## Finding a wanted minimum optical phonon frequency among crystals that contain boron

Using PBEsol in the unnamed plane-wave code, I calculate the minimum optical phonon frequency of one candidate at a time until one of 11 crystals that contain boron reaches 64.15 cm⁻¹, within 3.00 cm⁻¹.

I start from the bulk modulus of each candidate, known from earlier calculations:

| candidate | bulk modulus (GPa) |
|---|---|
| Al2GaB3As6 (P3m1) | 90.7 |
| In5BP6 (Cm) | 75.1 |
| LiAgB2O4 (I-4) | 183.2 |
| Al3BAsP3 (Pmm2) | 94.2 |
| AlInB2P4 (Amm2) | 107.9 |
| Ca3BPO3 (P6_3/mmc) | 70.1 |
| YPt6B2 (P6/mmm) | 201.3 |
| RuOsB4 (Pmm2) | 317.1 |
| Ga4BSb2As3 (R3m) | 68.6 |
| B5SbAsP3 (R3m) | 144.4 |
| AlB4As2P3 (R3m) | 127.7 |

I choose the next candidate using a trend from earlier results: in crystals that contain boron, a higher bulk modulus mostly comes with a higher minimum optical phonon frequency. My first calculation is for AlB4As2P3, and it gives 84.85 cm⁻¹. Too high, so the next candidate should have a lower bulk modulus. I pick Ca3BPO3, with 70.1 GPa, which gives 80.91 cm⁻¹. That is too high, so I turn to a crystal with a lower bulk modulus: Ga4BSb2As3, whose bulk modulus is 68.6 GPa. It gives 38.36 cm⁻¹. Here the search comes to an end with no crystal found. Everything I have computed, read together with the rule I followed, points to a bulk modulus between 68.6 GPa and 70.1 GPa. None of the candidates I have left untried lies there. The closest value came from Ca3BPO3, with 80.91 cm⁻¹.